## A bulk modulus to order: choosing from crystals with the zinc-blende structure

My aim was a crystal with a bulk modulus of 54.52 GPa, within 4.00 GPa, chosen from 16 crystals with the zinc-blende structure. I calculated each candidate's bulk modulus in turn with rev-vdW-DF2 in CP2K. Here is the volume per atom of each candidate, as found in earlier calculations.

| candidate | volume per atom (Å³) |
|---|---|
| BSb | 18.5 |
| CdTe | 36.2 |
| ZnTe | 29.5 |
| GePb | 33.9 |
| AlSb | 30.2 |
| InAs | 29.6 |
| BAs | 13.9 |
| BN | 6.0 |
| GaAs | 23.8 |
| ZnSe | 23.5 |
| CuCl | 19.6 |
| AgCl | 27.0 |
| LiCl | 20.6 |
| SiSn | 28.1 |
| AlAs | 23.5 |
| InSb | 36.6 |

To pick the next candidate, I leaned on a pattern seen in earlier results for crystals with the zinc-blende structure: where the volume per atom is larger, the bulk modulus is mostly lower.

The first candidate is BAs, and its bulk modulus comes out as 130.08 GPa. That is too high, so next comes a crystal with a larger volume per atom: LiCl, with 20.6 Å³. It gives 24.44 GPa. A linear estimate points to a volume per atom of roughly 18.7 Å³. Among the remaining crystals, BSb is closest at 18.5 Å³, and its result is 96.13 GPa. Drawing a straight line through the last two results, I expect the target near a volume per atom of 19.7 Å³. The closest candidate left is CuCl, at 19.6 Å³, which gives 55.07 GPa. So this is the crystal the search was meant to find.